At what pressure does the maximum zone-centre phonon frequency without LO shift of HgF (I4/mmm) reach 350.37 cm⁻¹, within 0.50 cm⁻¹? Calculations with HSE06+D3 in VASP 6.6.1 answer this. The choice of settings is fixed. Calculations can be done at 0, 0.5, 1 and 1.5 GPa, and at no other values.

We start at 0 GPa. The result is 359.69 cm⁻¹. Because the first run sat at the end of the range and came out too high, only one side can be searched. 0.5 GPa is tried next. It yields 356.02 cm⁻¹. A straight line through the last two runs reaches the target near 1.27 GPa. The closest available setting is 1.5 GPa. It gives 350.13 cm⁻¹. That is close enough to 350.37 cm⁻¹. The search stops after three runs.

For reference, every run is listed below in sequence.

```
pressure (GPa)  max. phonon at Γ, no LO shift (cm⁻¹)
0                                             359.69
0.5                                           356.02
1.5                                           350.13
```